Finding the biaxial strain in the (010) plane at which Si3SnO8 (C2/m) reaches a target volume per atom

To find the biaxial strain in the (010) plane that brings the volume per atom of Si3SnO8 (C2/m) to 9.326 Å³ (tolerance 0.030 Å³), we ran a series of PET-OMat-S calculations in UPET 0.3.1. Within this study, runs can be made at -2, -1, 0, +1 and +2 % and at no other setting.

The first run, at -2 %, gives 8.814 Å³. At this stage the result was too low. It is known that stretching a crystal usually gives it more volume, so -1 % was chosen next, giving 8.938 Å³.

At +2 %, the setting closest to the linear estimate of +2.1 %, the result is 9.330 Å³. This lies within the tolerance, and the search for 9.326 Å³ ended after three runs.